## Screening crystals that contain nitrogen for a chosen maximum zone-centre phonon frequency without LO shift

The target is a maximum zone-centre phonon frequency without LO shift of 691 cm⁻¹, within 30 cm⁻¹. The candidates are 12 crystals that contain nitrogen. Each is calculated in turn with PET-MAD-S 1.6+D3(BJ) in UPET 0.3.1.

The table gives the mean nearest-neighbour distance for each candidate. These values come from earlier calculations.

```
candidate,structure,mean nearest-neighbour distance (Å)
AlB5PN5,Cm,1.515
Si4GeSnN8,Pm,1.755
InB5Sb3N3,C2,1.718
YSc3Ga2N6,Pmm2,2.170
Sr2TaInN4,C2/m,2.268
AlB2PN2,Cm,1.580
YSc2GaN4,R3m,2.232
GaB5PN5,Cm,1.517
Si4GePbN8,F-43m,1.890
YIn2N3,P-3m1,2.348
YSc2InN4,R3m,2.288
ScAlInN3,I4mm,2.067
```

Among crystals that contain nitrogen, a larger mean nearest-neighbour distance mostly goes with a lower maximum zone-centre phonon frequency without LO shift. Earlier results show this. We use it to pick the next candidate.

Si4GePbN8 is calculated first. Its maximum zone-centre phonon frequency without LO shift is 1019 cm⁻¹.

This is too high. So a crystal with a larger mean nearest-neighbour distance comes next. That is YSc3Ga2N6, with a mean nearest-neighbour distance of 2.170 Å. It gives 701 cm⁻¹.

This crystal fits. The search is complete after two runs.